We look for a crystal with a band gap of 3.82 eV, give or take 0.20 eV, among 10 crystals of space group P-62m. Each candidate is calculated in turn with rev-vdW-DF2 in Quantum ESPRESSO. The table below gives the mean nearest-neighbour distance for each candidate, taken from earlier calculations.

```json
[
  {"candidate": "B6AsN5", "mean nearest-neighbour distance (Å)": 1.5116},
  {"candidate": "NbW2Mo3Se6S6", "mean nearest-neighbour distance (Å)": 2.4798},
  {"candidate": "AlBN2", "mean nearest-neighbour distance (Å)": 1.5592},
  {"candidate": "BSbN2", "mean nearest-neighbour distance (Å)": 1.6791},
  {"candidate": "AlB5N6", "mean nearest-neighbour distance (Å)": 1.4908},
  {"candidate": "AlBP2", "mean nearest-neighbour distance (Å)": 1.9846},
  {"candidate": "GaB5N6", "mean nearest-neighbour distance (Å)": 1.4939},
  {"candidate": "InB5N6", "mean nearest-neighbour distance (Å)": 1.5207},
  {"candidate": "AlBAs2", "mean nearest-neighbour distance (Å)": 2.0840},
  {"candidate": "ScB5N6", "mean nearest-neighbour distance (Å)": 1.5114}
]
```

In crystals of space group P-62m, as earlier results show, the band gap mostly decreases as the mean nearest-neighbour distance becomes larger. This served as our guide in the search. We start with AlBAs2, which gives 0.00 eV. Too low, so we move to a smaller mean nearest-neighbour distance. The candidate AlB5N6 has 1.4908 Å and gives 3.82 eV. The search stops at AlB5N6, whose result of 3.82 eV meets the target. It took two runs in all.